The question addressed here is which of 15 crystals of space group C2 has an effective hole mass of 2.5 mₑ, within 0.1 mₑ. The effective hole mass is calculated for one candidate at a time with PBE in the unnamed code.

The table below lists the minimum direct gap of every candidate, taken from earlier calculations.

```
candidate,minimum direct gap (eV)
CdSi2SnO7,2.8
Si2GeCO8,4.5
YSc4AlN6,1.1
Sc4AlInN6,1.8
SrAg4SnO4,1.7
YSc4InN6,1.5
SrAg4PbO4,2.0
Si3Se2O4,2.6
YSc4GaN6,1.3
Al3In2As5,0.8
LaYTa2O8,4.3
LaB3O6,4.8
MgHfSi2O7,4.9
B3BiO6,4.3
Sc4Se2SO3,1.2
```

Earlier results for crystals of space group C2 show that those with a larger minimum direct gap mostly have a larger effective hole mass, and this tendency guides the choice of candidates.

1. The initial candidate, YSc4AlN6, gives a value of 0.4 mₑ.
2. Because this value is below the target, the next calculation concerns LaYTa2O8, whose minimum direct gap is larger, at 4.3 eV. It returns 1.9 mₑ.
3. This result is too low, so a crystal with a larger minimum direct gap is taken next: MgHfSi2O7, whose minimum direct gap is 4.9 eV. It gives 2.6 mₑ.

Accordingly, this is the crystal sought, and no further candidates need to be examined.